This part looks for a crystal among 10 crystals that contain arsenic whose volume per atom is 19.00 Å³, with a tolerance of 0.50 Å³. Candidates are calculated one after the other with PBE, using the unnamed code. The mean atomic mass of each candidate is already known and is listed in the table below.

| candidate | structure | mean atomic mass (u) |
|---|---|---|
| Sn2As3 | P-3m1 | 92 |
| BeAs3 | P6_3/mmc | 58 |
| GaAs3 | P6_3/mmc | 74 |
| Ga2BAs3 | P4/mmm | 63 |
| Ga5InAs6 | P-4m2 | 76 |
| Al2B2As | P-6m2 | 30 |
| Mn2As2H | P-3m1 | 52 |
| Si2As | Pnnm | 44 |
| Sc4As3 | I-43d | 58 |
| In2SbAs | P-4m2 | 107 |

Among crystals that contain arsenic, a higher mean atomic mass has mostly been found together with a larger volume per atom in earlier results, so this helped decide which candidate to try next. The first calculation is for Sn2As3 and gives 25.49 Å³. The value is too high. The next choice is therefore Ga2BAs3, which has a lower mean atomic mass of 63 u, and its result is 19.66 Å³. The result lies above the target, so BeAs3 is tried next, as its mean atomic mass is lower (58 u). It gives 25.86 Å³. The result for BeAs3 moved away from the target, against the rule of thumb, so the mean atomic mass is not all that counts. The search goes on from here. Since the result is above the target, a crystal with a lower mean atomic mass is chosen next. This is Al2B2As, whose mean atomic mass is 30 u, and it gives 14.22 Å³. A linear estimate points to a mean atomic mass of about 41 u. Among the remaining crystals, Si2As is closest (44 u). For it, 19.30 Å³ is found. This result is close enough to the target of 19.00 Å³, so the search ends with this crystal after five runs.